Calculations with r2SCAN+rVV10 in the unnamed plane-wave code are used to find, among 14 crystals of three elements, a crystal with a shear modulus of 38 GPa, within 4 GPa. The candidates are treated one at a time.

For each candidate, the mean nearest-neighbour distance has been determined in previous calculations, as summarised in the table below.

| candidate | structure | mean nearest-neighbour distance (Å) |
|---|---|---|
| Lu2Hf2O7 | Fd-3m | 2.1061 |
| Ge2SeS | Pmc2_1 | 2.4551 |
| ZrPtSe4 | P2/m | 2.5747 |
| SnPbTe2 | P4/mmm | 3.2073 |
| CdCoSe2 | P-4m2 | 2.6032 |
| Sb2Te2S | R3m | 2.9006 |
| Ti4C3N | Pm-3m | 2.1470 |
| Ga2TeSe | P6_3mc | 2.4969 |
| ZnCoTe2 | P-4m2 | 2.6452 |
| CdPbI4 | R-3m | 3.1176 |
| BaPbO2 | R-3m | 2.2965 |
| PbSeO3 | P2_1/m | 1.8613 |
| PtSO | P3m1 | 2.2040 |
| Cd2SeS | P4/mmm | 2.7704 |

Earlier results for crystals of three elements show that those with a larger mean nearest-neighbour distance mostly have a lower shear modulus. This tendency guides the choice of candidates here.

The first candidate is CdPbI4, with a shear modulus of 8 GPa. The result is below the target, which points to a crystal with a smaller mean nearest-neighbour distance. For Sb2Te2S, with a mean nearest-neighbour distance of 2.9006 Å, the value obtained is 13 GPa. This value is too low, so a crystal with a smaller mean nearest-neighbour distance is considered next: Cd2SeS, whose mean nearest-neighbour distance is 2.7704 Å. It gives 38 GPa. This crystal is therefore the one that was sought, and the search ends after three runs.